**Searching among crystals that contain lithium for a given Debye temperature**

Our search covers 13 crystals that contain lithium. The target is a Debye temperature of 163 K with a tolerance of 10 K. Each step is one calculation with PET-OMAD-S in UPET 0.3.1.

We start from what is known. The following table lists the mean atomic mass of each candidate.

| candidate | structure | mean atomic mass (u) |
|---|---|---|
| LiMgSn | P6_3/mmc | 49.98 |
| Li6GaCu | P-6m2 | 21.86 |
| Li2HfMoO6 | R3 | 38.43 |
| Li2MoO4 | spinel | 24.83 |
| Li3In2CoO6 | C2/m | 33.78 |
| LiInSn | half-Heusler | 80.16 |
| Li3AgBr4 | Pm-3m | 56.04 |
| Li2NbBiO6 | R3 | 41.18 |
| LiGaTe2 | I-42d | 82.97 |
| LiAl3 | Cu3Au type | 21.97 |
| LiAg2Si | Heusler | 62.69 |
| Li2HfF6 | P-31m | 34.04 |
| Li3Sb | Fm-3m | 35.65 |

A trend from earlier results guides the choice. Among crystals that contain lithium, those whose mean atomic mass is higher mostly have a Debye temperature that is lower.

The search opens with Li2HfF6, whose Debye temperature turns out to be 400 K. The value is above the target. We therefore choose LiInSn, which has a higher mean atomic mass of 80.16 u, and obtain 205 K. Too high. To bring the value down, we move to a higher mean atomic mass. The next candidate is LiGaTe2 with 82.97 u, and it gives 169 K. The result lies within the tolerance, so we have found the crystal we wanted after three runs.